## Tuning the volume per atom of BeSO4 (I-4) by pressure

This entry seeks the pressure at which BeSO4 (I-4) has a volume per atom of 11.32 Å³. A deviation of 0.07 Å³ is accepted. The runs use PBEsol in Quantum ESPRESSO. Runs are available only at the following settings: 0, 1.5, 3 and 4.5 GPa.

At 0 GPa the result is 11.84 Å³. The value so far is too high. It is known that pressure lowers the volume per atom. The next setting is chosen on the side this points to. That setting is 3 GPa. It gives 10.85 Å³. The last two runs define a straight line. It meets the target at about 1.6 GPa. At 1.5 GPa, the nearest setting, the value is 11.30 Å³. This lies within the tolerance, and the search ends.